# Au5Sn (R32): choosing the share of Au replaced by Cu to obtain a given volume per atom

To find the share of Au replaced by Cu that brings the volume per atom of Au5Sn (R32) to 18.5 Å³ within 0.3 Å³, a series of r2SCAN calculations was run in VASP. Calculations are, however, available only at 0, 60, 80 and 100 %, so the answer must be drawn from these settings alone.

We begin at 100 %, which gives 13.2 Å³. At the extreme setting tried first, the value came out too low. This leaves only the settings on one side of it, and of these 60 % is the next to be tried, yielding 15.4 Å³. A straight line through the last two runs reaches the target at about 4 %. The nearest available setting is 0 %, which gives 18.4 Å³. As this is within the tolerance of the target, the search is complete, having required three runs in all.

The calculations just described are summarised, run by run and in the order performed, in the following table.

```
share replaced (%)	volume per atom (Å³)
100	13.2
60	15.4
0	18.4
```